The question here is which of 10 crystals of four elements has a maximum zone-centre phonon frequency without LO shift of 684 cm⁻¹, within 20 cm⁻¹. The maximum zone-centre phonon frequency without LO shift was calculated with PET-MAD-S 1.6 in UPET, for one candidate at a time.

Before the search, the mean atomic mass of each candidate was already available. It is listed below.

| candidate | structure | mean atomic mass (u) |
|---|---|---|
| AlIn4As3P2 | I-4m2 | 77 |
| ZnPbSeS | Pmm2 | 96 |
| AlCuPt2F12 | P-1 | 44 |
| NbInS2O2 | Cmmm | 51 |
| KSn2AsBr2 | P-6m2 | 85 |
| ScGaInN3 | I4mm | 45 |
| VWCN | R3m | 65 |
| Ta2Nb2CN3 | P3m1 | 75 |
| Cd5Te2Se2S | R3m | 101 |
| Zn2BeSeS2 | P3m1 | 47 |

The choice is guided by earlier results for crystals of four elements: those with a higher mean atomic mass mostly have a lower maximum zone-centre phonon frequency without LO shift.

Starting with ZnPbSeS, we obtain a maximum zone-centre phonon frequency without LO shift of 249 cm⁻¹.

The result falls short of the target, which points to a crystal with a lower mean atomic mass. For NbInS2O2, with 51 u, the value is 674 cm⁻¹.

This crystal is the one we were looking for, and the search ends here.